Minimum direct gap among crystals that contain arsenic

For 11 crystals that contain arsenic, the minimum direct gap is calculated successively with r2SCAN+rVV10 in VASP 6.6.1 until one is found with a value of 5.7 eV, within 0.1 eV. For each candidate the mean nearest-neighbour distance is known from prior calculations, as set out below.

| candidate | structure | mean nearest-neighbour distance (Å) |
|---|---|---|
| As2Te2S | R3m | 2.73 |
| TiAsCl | P3m1 | 2.51 |
| BAsO4 | I-4 | 1.51 |
| GaBAs2 | Aem2 | 2.05 |
| HgAs2O6 | P-31m | 1.90 |
| ScAsTe2Se | R3m | 2.79 |
| BAs | zinc blende | 2.07 |
| NaAsSe2 | R-3m | 2.78 |
| Al2SbAs | R3m | 2.51 |
| GeBi2As2I2 | R-3m | 2.97 |
| As2Te2Se | R-3m | 2.81 |

Earlier results for crystals that contain arsenic show that those with a larger mean nearest-neighbour distance mostly have a smaller minimum direct gap, and this tendency guides the choice of candidates.

The first calculation concerns NaAsSe2 and yields a minimum direct gap of 1.5 eV. Since the value falls short of the target, the search turns to a crystal with a smaller mean nearest-neighbour distance, namely BAsO4 (1.51 Å). The result is 5.8 eV. The value lies within the tolerance of the target, and the crystal sought has been identified after two runs.